## Finding the thickness of a film with (11-20) faces that gives TaWMoP3 (P3m1) a chosen mean nearest-neighbour distance

My aim was to find the thickness of a film with (11-20) faces for which the mean nearest-neighbour distance of TaWMoP3 (P3m1) comes to 2.4364 Å with an accuracy of 0.0010 Å. I did this with PET-OMat-S in UPET. Only 4.8, 6.5, 8.1 and 9.7 Å could be used as settings in my runs.

My first run, at 6.5 Å, gave 2.4290 Å. With the value too low and only one point so far, I needed a second run to see the trend. At 4.8 Å I got 2.4206 Å. I had moved in the wrong direction, so my next run was at 9.7 Å, on the other side. The result was 2.4428 Å. The target lay between the results at 6.5 Å and 9.7 Å, so I tried 8.1 Å, which lies between them. It gave 2.4366 Å. The result is within the tolerance, which ended the search after four runs.